# Which of the crystals of space group P6_3mc has the wanted effective electron mass

Among 10 crystals of space group P6_3mc, I searched for one with an effective electron mass of 2.9 mₑ, to within 0.1 mₑ, calculating candidates one by one with PBE in GPAW. I list the minimum direct gap of each candidate here, as known from earlier calculations.

```
candidate,minimum direct gap (eV)
NbInC2,1.0
TiSiO4,4.0
K6ZnTe4,1.6
TaGaC2,1.1
ZnHgS2,0.4
ZnPbTe2,0.9
HfTiC2,0.7
AlGaCO,0.7
Ga3As2P,0.5
AlInCO,0.3
```

For crystals of space group P6_3mc, earlier results suggest that the effective electron mass is mostly larger when the minimum direct gap is larger. I pick the next candidate with this in mind.

For AlInCO, the first candidate, I get 0.2 mₑ. To bring the value up I go to a larger minimum direct gap: TiSiO4 at 4.0 eV gives 2.9 mₑ. The result is close enough to 2.9 mₑ, which makes this the crystal I was after.